Picking out one of the crystals that contain sulfur by its volume per atom

We have 9 crystals that contain sulfur and want one whose volume per atom is 21.490 Å³, plus or minus 0.400 Å³. One candidate at a time, we calculate it with r2SCAN in the unnamed code.

We start with the mean atomic mass, which is known for all of them.

```
candidate	structure	mean atomic mass (u)
Lu2SeS	P4/mmm	115.2
Ba2HfS4	I4/mmm	83.1
Ga2SiS	I-42d	49.9
Cd3Hg2Se2S3	R3m	99.3
BeSO4	I-4	17.5
Cd4TeS3	R-3m	84.2
Hg6Se5S	R3	135.9
Ca2SF2	P-3m1	30.0
MgHgS2	P3m1	72.3
```

So for crystals that contain sulfur, the earlier results suggest a rule: when the mean atomic mass is higher, the volume per atom is mostly larger too. We use that to pick candidates.

Let's begin with MgHgS2. Its volume per atom is 24.340 Å³.

Since that's too high, we look for a lower mean atomic mass. For Ga2SiS the mean atomic mass is 49.9 u, and the result is 21.520 Å³.

This result falls within the tolerance, which makes this crystal the one being looked for.